A search over strain along [001] under uniaxial stress for a chosen transverse strain of BaP2H4O4 (Ccce)

The aim was to find the strain along [001] under uniaxial stress at which the transverse strain of BaP2H4O4 (Ccce) reached 0.146 %, within 0.030 %. This was done with MACE-MPA-0+D3(BJ) calculations in MACE 0.3.16. Runs were possible at -1, -0.5, +0.5 and +1 % and at no intermediate or further settings.

The first value obtained, at +1 %, was −0.312 %.

The value so far was too low. Since a crystal that is stretched in one direction usually shrinks across it, the next run used −0.5 %, which gave 0.147 %.

That value was close enough to 0.146 %, and no further runs were made. In total the search took two runs.

An interpolation between the runs placed exactly 0.146 % at about −0.497 %.